The goal is a band gap of 1.60 eV for KLaSn2O6 (P4/mmm), with a tolerance of 0.01 eV, and the setting we vary is the strain along [001] under uniaxial stress. Each run is a PBEsol calculation in GPAW 26.7.0. The set of possible runs is limited to -2, -1, 0, +1 and +2 %.

We start at +1 % and get 1.39 eV.
That's too low, but one run doesn't tell us which way to go, so we try 0 % next. It gives 1.46 eV.
A linear estimate from the last two points puts the target near -2.0 %. So we go to -2 %, the closest available setting, and get 1.60 eV.
So the result falls within the tolerance, and the search is finished after three runs.